Target density of Ta3Al5 (Pmmm): scan over biaxial strain in the (010) plane

We searched for the biaxial strain in the (010) plane that brought the density of Ta3Al5 (Pmmm) to 8.67 g/cm³, within 0.01 g/cm³, using PBE calculations in CP2K 2026.2. Only the settings -1.2, 0, +1.2 and +2.4 % were accessible to the calculations.

The search began with a run at 0 % and a result of 8.60 g/cm³.

The next setting followed from physics: stretching a crystal usually lowers its density. As the value was too low, we ran -1.2 %, which gave 8.68 g/cm³. With this result inside the tolerance, the search was complete after two runs.